**Searching crystals that contain zirconium for a target mean nearest-neighbour distance**

Using AM05 in SIESTA 5.4.2, I calculate the mean nearest-neighbour distance of 13 crystals that contain zirconium one at a time until one gives 2.6426 Å within 0.0300 Å. I already have the mean atomic mass for every candidate, as listed here.

| candidate | structure | mean atomic mass (u) |
|---|---|---|
| ZrSi6Ge3C4 | R3m | 38 |
| ZrHfO4 | R-3m | 56 |
| ZrCu | Cmcm | 77 |
| ZrC | R-3m | 52 |
| ZrV9 | P-6m2 | 55 |
| ZrCdO3 | R3c | 50 |
| ZrRu2 | P6_3/mmc | 98 |
| ZrSiGe2O8 | Pmmm | 33 |
| Zr2BC | R-3m | 51 |
| ZrSiS | P4/nmm | 50 |
| Y2Zr3Hf2Ti | Fmm2 | 107 |
| ZrHf3N2 | Amm2 | 109 |
| Zr4V4ReW3 | C2/m | 109 |

In earlier results for crystals that contain zirconium, the mean nearest-neighbour distance mostly rises with the mean atomic mass, so a higher mean atomic mass points to a larger mean nearest-neighbour distance. I picked candidates on that basis.

1. The first candidate is Zr4V4ReW3, with a mean nearest-neighbour distance of 2.7562 Å.
2. That is too high, so I take a crystal with a lower mean atomic mass next: ZrRu2, with 98 u. It gives 2.6766 Å.
3. To bring the value down, I pick ZrCu, with a lower mean atomic mass (77 u), and get 2.6195 Å.

This crystal meets the target of 2.6426 Å, which ends the search.